The question is which shear strain ε_yz gives GaN (wurtzite) a band gap of 1.68 eV, within 0.01 eV. It was answered by calculations with PBE in the unnamed plane-wave code. Bear in mind that we can only look at -2.06, -2.01, -0.86 and 0 %, since those are the settings for which runs can be done here.

The first run, at 0 %, gives 1.71 eV.

The first run sat at one end of the available settings and its value came out too high. That leaves only the settings on one side, so the next run uses -2.01 %, which gives 1.61 eV.

From the last two runs, a linear estimate places the target at about -0.603 %. At -0.86 %, the closest available setting, the result is 1.68 eV.

The search is finished: the result lies within the tolerance, reached in three runs.